**Finding the strain along [010] under uniaxial stress that gives Cs2Tl2Br3Cl3 (Fmm2) its wanted minimum direct gap**

At which strain along [010] under uniaxial stress does the minimum direct gap of Cs2Tl2Br3Cl3 (Fmm2) reach 1.56 eV, within 0.01 eV? Calculations with r2SCAN+D4 in VASP 6.6.1 answer this. r2SCAN provides the relaxed crystal structures that these calculations start from. The available runs use -1.6, -0.8, 0, +0.8 and +1.6 %, and nothing lies in between.

A first run at +0.8 % returns 1.53 eV. The result lies below the target, and one run leaves the direction open. We therefore calculate at 0 % and find 1.51 eV. A linear estimate from the last two runs puts the target near +2.00 %. We run the nearest available setting, +1.6 %, and obtain 1.56 eV. That is close enough to the target of 1.56 eV, and the search ends here.